A wanted minimum direct gap and where to find it among crystals that contain phosphorus

Among 13 crystals that contain phosphorus, we look for one whose minimum direct gap equals 1.3 eV to within 0.1 eV. The minimum direct gap is calculated with LAK in VASP 6.6.1, one candidate after another. All crystal structures had first been relaxed with PBEsol, and the calculations were then carried out on those structures.

To steer the search we use the mean atomic mass, which is already known for every candidate, as shown in the table below.

| candidate | mean atomic mass (u) |
|---|---|
| P2O3 (Pccn) | 22.0 |
| In6SbAsP4 (Pm) | 84.1 |
| In2BAsP2 (I-4m2) | 62.9 |
| Ga2AsP (I-42d) | 61.3 |
| Al3As2P (P6_3mc) | 43.6 |
| BaGeP2O8 (C2/m) | 33.3 |
| AlGaBP3 (P3m1) | 33.4 |
| Ga3As2P (P6_3mc) | 65.0 |
| GaIn2AsP2 (I-4m2) | 72.7 |
| Ca3BiPO8 (R3m) | 37.6 |
| In4Sb3P (Cm) | 106.9 |
| AlIn2SbP2 (P3m1) | 73.4 |
| AlP (wurtzite) | 29.0 |

Our choice is guided by earlier results for crystals that contain phosphorus, in which a higher mean atomic mass mostly went along with a smaller minimum direct gap. For the first candidate, Ga3As2P, the minimum direct gap comes to 1.5 eV. Since the result is too high, GaIn2AsP2 comes next. Its mean atomic mass of 72.7 u is higher. The calculation gives 1.4 eV. Since this is within the tolerance of the target, this crystal is the one we were looking for.